### The mean nearest-neighbour distance of Al (fcc) as a function of pressure

For Al (fcc), the mean nearest-neighbour distance depends on the pressure. We look for the setting that gives 2.7686 Å, within 0.0040 Å, using r2SCAN in VASP 6.6.1. The available settings are limited to 0, 3, 6 and 9 GPa. Other settings cannot be computed.

At 0 GPa, the starting point, the value comes out as 2.8207 Å. Here the result is too high. Since pressure usually brings the atoms closer together, we can tell where to look rather than guess. The next run uses 6 GPa, and it yields 2.7682 Å. We are now within the tolerance, and the search is complete. The runs can also be interpolated. This gives about 5.95 GPa as the setting for exactly 2.7686 Å.